## Candidates from crystals of space group Pm that contain germanium for a given formation energy

Using CP2K with PBE, candidates among 10 crystals of space group Pm that contain germanium are calculated one by one until one has a formation energy of -0.3960 eV/atom, within 0.0200 eV/atom. Each candidate already has a calculated volume per atom. These are:

```
candidate      volume per atom (Å³)
Si5Ge5Sn2                    24.446
PdPt3Si3Ge                   15.743
Ti2Mo2Si3Ge                  15.360
Ni3Pt3SiGe2                  13.924
Si3Ge3Sn2                    25.564
Ni3Pd2PtSiGe2                13.854
PdRu3SiGe3                   15.160
ZrSi2Ge4Pb                   23.177
PtRuSiGe                     15.263
Ni3PtGe4                     14.718
```

Guide for the choice: in earlier results for crystals of space group Pm that contain germanium, volume per atom and formation energy mostly rise together. Starting with PdRu3SiGe3, the formation energy comes out at -0.3130 eV/atom. The result is above target. Next comes Ni3Pd2PtSiGe2, whose volume per atom is smaller at 13.854 Å³, and it gives -0.4225 eV/atom. Drawing a straight line through the two latest points gives a volume per atom of roughly 14.170 Å³. Ni3Pt3SiGe2, with 13.924 Å³, is nearest and yields -0.3888 eV/atom. That matches. Search done after three runs.